The aim is to find the share of Br replaced by I that brings the lattice parameter b of CdSnBr4 (C2/m) to 4.2403 Å, within 0.0100 Å. This is done by a sequence of calculations with rev-vdW-DF2 in VASP. The settings open to calculation are restricted to 0, 25, 50, 75 and 100 %.

The starting point is 25 %, for which 4.1871 Å is found. The value obtained is too low. To establish which way to go, a further run is carried out at 0 %, which yields 4.1288 Å. A linear estimate from the last two runs places the target at about 48 %. The run is therefore made at 50 %, the nearest available setting, and yields 4.2385 Å. The tolerance is thereby met, and no further runs are needed.